We search 10 films that contain phosphorus for one whose electron affinity equals 4.452 eV within 0.040 eV. Each candidate requires a calculation with r2SCAN, carried out in VASP. For each candidate, the band gap has already been calculated. These values are collected in the following table.

\begin{tabular}{lrrr}
\hline
candidate & crystal structure & film & band gap (eV) \\
\hline
Ga2InAs2P(100) & Imm2 & 8.1 Å & 1.46 \\
Al2GaInSb2P2(010) & Cm & 4.1 Å & 1.90 \\
Cd2PI(11-20) & P3m1 & 8.7 Å & 1.68 \\
AlInSbP(11-20) & P3m1 & 6.4 Å & 1.08 \\
GaIn2AsP2(010) & Imm2 & 18.4 Å & 1.16 \\
CdPbAsP(010) & Cc & 4.3 Å & 1.02 \\
Al3SbPN(010) & Cm & 5.4 Å & 0.65 \\
SrCaPCl(110) & P4/mmm & 9.1 Å & 1.16 \\
Ga2InP3(110) & Cmc2\_1 & 3.9 Å & 2.48 \\
Al5SbAs3P(11-20) & R3m & 8.1 Å & 1.23 \\
\hline
\end{tabular}

For films that contain phosphorus, earlier results indicate that a larger band gap mostly goes with a smaller electron affinity, and the choice of candidates is guided by this. The search opens with Al2GaInSb2P2(010). Its electron affinity is 3.623 eV. Since the value lies below the target, Al5SbAs3P(11-20) follows, with its smaller band gap of 1.23 eV. It yields 4.157 eV. According to a straight line through the last two points, the target lies at a band gap of about 0.86 eV. The remaining candidate closest to this is CdPbAsP(010) (1.02 eV), giving 4.347 eV. This is too low, so a crystal with a smaller band gap is chosen next: Al3SbPN(010), with a band gap of 0.65 eV. It gives 4.529 eV. The rule guiding the search and the values computed so far both point to a band gap from 0.65 eV to 1.02 eV. Every candidate not yet tried lies outside this interval. The search therefore ends after four runs, with Al3SbPN(010) closest at 4.529 eV.